Which of these 10 films with (100) faces that contain oxygen has an ionisation energy of 7.684 eV, within 0.100 eV? I answered this with LAK calculations in VASP, one candidate after another. The crystal structures were relaxed beforehand with PBE, not with the method used here.

From earlier calculations I already have the band gap for every candidate, listed below.

```
candidate       crystal structure                    film  band gap (eV)
SiO2(100)                P4_32_12                   5.1 Å            6.3
NbVO5(100)                 Pmn2_1                   5.6 Å            2.7
TiSnPb2O6(100)               I4/m                   8.5 Å            2.2
TiO2(100)                    C2/m                   5.9 Å            3.8
AlGaO3(100)                  C2/m                  17.7 Å            3.8
SiGeO4(100)                    C2                   4.2 Å            4.9
ZrO2(100)                       –  9 Å, Zr at the surface            3.4
MgSiO3(100)                  C2/m                  12.6 Å            5.3
MgPbO2(100)                P4/nmm                   9.6 Å            1.5
GeO2(100)                  rutile                   9.0 Å            2.8
```

Earlier results for films with (100) faces that contain oxygen show that those with a larger band gap mostly have a higher ionisation energy. I use this to guide the choice.

For TiO2(100), the first candidate, I get 8.308 eV. Too high, so I move to a smaller band gap and pick GeO2(100) (2.8 eV). The result is 8.993 eV. GeO2(100) did not behave as the rule of thumb predicts and moved the value away from the target. I conclude that the band gap is not everything and continue. To bring the value down I go to a smaller band gap: MgPbO2(100) at 1.5 eV gives 5.149 eV. The last two results define a straight line that reaches the target at a band gap of about 2.4 eV. Of the candidates not yet calculated, TiSnPb2O6(100) (2.2 eV) is closest, and its result is 6.148 eV. The result is too low. Next is NbVO5(100), whose band gap is larger at 2.7 eV, and it gives 7.718 eV. So this is the one, found after five runs.